Problem: which of the 13 crystals of space group Pnma has a volume per atom of 25.62 Å³, to within 1.00 Å³? The volume per atom is calculated with MACE-MPA-0 in MACE 0.3.16, one candidate at a time. The table gives the known mean atomic mass of each candidate.

```
candidate  mean atomic mass (u)
TaCuS3                     68.1
BaZrS3                     64.9
CoP                        45.0
SrSnSe3                    88.6
CsI3                      128.4
Co3C                       47.2
Li2MgP                     17.3
K2Te                       68.6
CrP                        41.5
MnAsS                      54.0
SnTeO5                     46.6
TiCoSi                     45.0
PbF2                       81.7
```

Earlier results suggest that, for crystals of space group Pnma, a higher mean atomic mass usually comes with a larger volume per atom, so we choose accordingly.

1. First, SnTeO5: 19.04 Å³.
2. The result is too low, so a crystal with a higher mean atomic mass comes next: BaZrS3, with a mean atomic mass of 64.9 u. It gives 25.41 Å³.

The result agrees with the target of 25.62 Å³ within the tolerance, so this is the crystal sought.